A search among crystals that contain cobalt for a crystal with a given mean nearest-neighbour distance

Which of 10 crystals that contain cobalt has a mean nearest-neighbour distance of 2.48 Å, within 0.01 Å? We answer this by calculating one candidate at a time with MS2 in VASP. The following table gives the known mean atomic mass of the candidates.

```
candidate              mean atomic mass (u)
CoSi (P2_13)                          43.51
TiTaNbCo9 (P4mm)                      71.01
TiCo (WC type)                        53.40
HfCoSi (half-Heusler)                 88.50
CoNi2IrSi8 (P2/m)                     49.43
Ti2TaCoSi4 (Pmmm)                     55.99
CoNi2RuSi8 (P2/m)                     41.84
Al2CoRu (I4/mmm)                      53.49
Al2CoIr (I4/mmm)                      76.28
TaCo3 (Cu3Au type)                    89.44
```

Previous results for crystals that contain cobalt suggest a rule we can use here: a higher mean atomic mass mostly comes with a larger mean nearest-neighbour distance. We pick candidates accordingly. Run 1: Al2CoIr, which gives 2.52 Å. That is too high, so a crystal with a lower mean atomic mass is next: TiTaNbCo9, with a mean atomic mass of 71.01 u. It gives 2.51 Å. A straight line through the last two results puts the target at a mean atomic mass of about 55.20 u. Of the remaining candidates, Ti2TaCoSi4 (55.99 u) comes nearest. It gives 2.47 Å. This value matches the target of 2.48 Å, so the crystal is the one sought, and we stop here.